Picking a crystal by minimum optical phonon frequency from among crystals of space group P2_1

We have 8 crystals of space group P2_1, and we want the one whose minimum optical phonon frequency comes to 69.7 cm⁻¹, give or take 3.0 cm⁻¹. Each candidate gets its own r2SCAN calculation in the unnamed plane-wave code.

To guide the choice we have the mean atomic mass for all candidates, as listed here.

```
candidate,mean atomic mass (u)
YNbO4,41
CsPH2O4,29
NiRuSi2,54
SiGeO4,27
Co2SiGe,55
HfSiN2O,50
Ru2SiGe,76
ZrSiN2O,33
```

We can use a trend from earlier results: among crystals of space group P2_1, the mean atomic mass and the minimum optical phonon frequency mostly rise together. So when the minimum optical phonon frequency should be higher, we pick a candidate whose mean atomic mass is higher.

We start with Co2SiGe, and its minimum optical phonon frequency comes out as 122.0 cm⁻¹.

Too high. SiGeO4, whose mean atomic mass is 27 u, is lower in mean atomic mass and gives 69.0 cm⁻¹.

This is the crystal we were looking for, so the search ends here.